# On the pressure required for a given volume per atom of NaInTe2 (I4/mcm)

For NaInTe2 (I4/mcm), the pressure is sought at which the volume per atom equals 29.49 Å³ within a tolerance of 0.10 Å³. The calculations are done with r2SCAN in VASP. Calculations can be carried out only at the following settings: 0, 0.5, 1 and 2 GPa.

Starting at 0 GPa, the calculation gives 31.76 Å³.

The result so far is too high, and since pressure lowers the volume per atom, the setting 0.5 GPa is the appropriate next step. It gives 31.08 Å³.

A straight line through the last two runs reaches the target at about 1.67 GPa. The nearest available setting is 2 GPa, which gives 29.48 Å³.

This is within the tolerance, and the search ends here.